Among 11 crystals that contain lead, we looked for one with a formation energy of -1.211 eV/atom, within 0.090 eV/atom. The formation energy was calculated with PBEsol in GPAW, candidate by candidate.

The table shows the volume per atom of the candidates, as found in earlier calculations.

\begin{tabular}{lrr}
\hline
candidate & structure & volume per atom (Å³) \\
\hline
Ba2TiPbO6 & Fm-3m & 14.000 \\
SrTi2PbS6 & P4/mmm & 20.898 \\
GeSn2Pb5 & P3m1 & 36.733 \\
Pd4GePb & P-6m2 & 16.116 \\
SrPbO3 & cubic perovskite & 15.056 \\
CaNbCrPbO6 & F-43m & 11.937 \\
SnPb2Te2Se & P-3m1 & 30.752 \\
CsPbI3 & cubic perovskite & 48.526 \\
Sn2PbSe2S & P3m1 & 25.992 \\
Cs4SnPb3Br12 & Im-3m & 39.892 \\
CaZr2PbO6 & Pmm2 & 14.107 \\
\hline
\end{tabular}

The choice followed earlier results for crystals that contain lead. In these, the formation energy was mostly higher where the volume per atom was larger. First came SnPb2Te2Se. Its formation energy was -0.388 eV/atom. That was too high. So a crystal with a smaller volume per atom came next: SrTi2PbS6, with 20.898 Å³. It gave -1.209 eV/atom. This was the one. It met the target of -1.211 eV/atom, and the search ended after two runs.